## A target volume per atom among crystals of space group P6_3/mmc

We search among 12 crystals of space group P6_3/mmc for one with a volume per atom of 24.0 Å³ within 0.7 Å³, computing one candidate at a time with MACE-MPA-0 in MACE 0.3.16. The candidates and their known mean atomic mass are:

\begin{tabular}{lr}
\hline
candidate & mean atomic mass (u) \\
\hline
Ga3Ge & 70.45 \\
CsTaCl3 & 84.04 \\
MnSi & 41.51 \\
Rh3W & 123.14 \\
YGaO3 & 41.33 \\
TiZn2 & 59.54 \\
SrPtAs & 119.21 \\
KMgBO3 & 20.37 \\
CaSe & 59.52 \\
MoC & 53.98 \\
BaVS3 & 56.89 \\
Zn4GaInO7 & 42.93 \\
\hline
\end{tabular}

Earlier results indicate that, among crystals of space group P6_3/mmc, the volume per atom is mostly larger when the mean atomic mass is higher. We let this guide the search.

For Ga3Ge, the first candidate, we obtain a volume per atom of 19.0 Å³.

The result lies below the target. We move to a higher mean atomic mass and choose SrPtAs (119.21 u), which yields 24.0 Å³.

This crystal is the one the search looks for, and the search ends after two runs.